Which of these 12 crystals that contain iron has a bulk modulus of 112 GPa, to within 4 GPa? We work through them one at a time with MACE-MPA-0 in MACE. For each candidate, the volume per atom is known from earlier calculations and is given in the following table.

```
candidate,structure,volume per atom (Å³)
FePd,R-3m,14.09
FePd2Pt3,Pmmm,15.04
Fe2CoRh,Cmmm,12.70
FeCoNi2,I-4m2,11.22
LiGa4Fe6,R-3m,13.38
LaFePtSi2,I-4m2,17.37
Fe3Co3Ni4,P4mm,11.25
Ba2NbFeO6,Fm-3m,13.89
HfFeNi,Imma,14.09
Fe4Ni4Ir,I4/mmm,11.93
Fe3Co4Ni2Si3,P-3m1,11.16
InFeCo2,Heusler,13.36
```

Among crystals that contain iron, a larger volume per atom mostly goes with a lower bulk modulus, according to earlier results. This tells us where to look first.

We start with Fe2CoRh, which gives 204 GPa. Too high. The next candidate is FePd2Pt3, with a larger volume per atom of 15.04 Å³, and it gives 209 GPa. With FePd2Pt3 we went further from the target instead of closer. The volume per atom clearly does not decide everything, but we continue. To bring the value down we choose a larger volume per atom: LaFePtSi2 has 17.37 Å³ and gives 112 GPa. The result lies within the tolerance, so this crystal is the one we wanted.